There are 15 candidates, all of them crystals that contain magnesium. We want one with a shear modulus of 30.59 GPa, accurate to 2.00 GPa. The calculations use PBEsol, run in VASP.

We already know the volume per atom for every candidate from earlier calculations. They are collected in the following table.

| candidate | volume per atom (Å³) |
|---|---|
| MgAs4 (P2_1/c) | 23.02 |
| Mg2ZnCdO4 (P4mm) | 10.60 |
| MgTe (wurtzite) | 33.41 |
| Mg3BiSb (C2/m) | 26.66 |
| Na2MgSeS (I2_12_12_1) | 26.05 |
| Mg3H3N (Pm-3m) | 10.50 |
| MgCdS2 (I-42d) | 23.60 |
| MgBeO2 (P3m1) | 9.43 |
| CaMg2CdSe4 (Cm) | 28.64 |
| MgCdS2 (P3m1) | 23.69 |
| MgZn2Au3 (P-3m1) | 15.98 |
| Mg3CdTe4 (P-43m) | 33.59 |
| Mg6WTeO12 (R-3) | 10.98 |
| Li4Mg4Bi3As (P-43m) | 23.93 |
| MgFe3O4 (Pm-3m) | 9.56 |

Earlier results for crystals that contain magnesium show a trend. Those with a larger volume per atom mostly have a lower shear modulus. We use this to guide the choice.

The search begins with Mg2ZnCdO4, which gives 69.78 GPa.

This is too high. So we choose a crystal with a larger volume per atom: Li4Mg4Bi3As, with 23.93 Å³. It gives 25.63 GPa.

We draw a straight line through the last two results. It reaches the target near a volume per atom of 22.43 Å³. The closest candidate left is MgAs4 (23.02 Å³), which gives 26.66 GPa.

The result falls short of the target. The next candidate should have a smaller volume per atom. We take MgZn2Au3, whose volume per atom is 15.98 Å³, and obtain 31.58 GPa.

This lies within the tolerance. The search therefore stops at this crystal.